At which biaxial strain in the (11-20) plane does the in-plane stress of In2AsP (R3m) come to 2.5 GPa? The answer is found by calculations with PBE in VASP. A deviation of up to 0.3 GPa is accepted. Only the settings -2.4, -1.2, +1.2 and +2.4 % are available for runs.

The search starts at +1.2 %. The result is 1.2 GPa.

The value so far is too low. Since more stretching needs more tensile stress, the next setting is taken from the side this points to. That setting is +2.4 %. It gives 2.4 GPa.

This meets the tolerance. The workflow ends the search.